Screening crystals of two elements for a given band gap

The question was which of these 12 crystals of two elements reaches a band gap of 0.82 eV, give or take 0.10 eV. I worked through them one by one with RPBE+D3 in VASP. The mean atomic mass is already known for every candidate, and I list it below.

| candidate | mean atomic mass (u) |
|---|---|
| AlSb (wurtzite) | 74.4 |
| AlN (wurtzite) | 20.5 |
| AlP (wurtzite) | 29.0 |
| In2O3 (R3m) | 55.5 |
| AlAs (wurtzite) | 51.0 |
| GaN (zinc blende) | 41.9 |
| GaSb (zinc blende) | 95.7 |
| CdTe (wurtzite) | 120.0 |
| HgSe (zinc blende) | 139.8 |
| Li2Te (antifluorite) | 47.2 |
| CdCl2 (R-3m) | 61.1 |
| AlP (zinc blende) | 29.0 |

Among crystals of two elements, a higher mean atomic mass has mostly gone with a smaller band gap in earlier results. I let that steer which candidate to try.

First up was CdCl2, at 3.54 eV.

The result exceeded the target, and a candidate with a higher mean atomic mass was chosen, HgSe at 139.8 u. This gave 0.00 eV.

The last two points, on a straight line, suggest a mean atomic mass of about 121.6 u. Among those left, CdTe is nearest with 120.0 u. It came out at 0.81 eV.

That makes this the crystal I was after, matching 0.82 eV closely enough.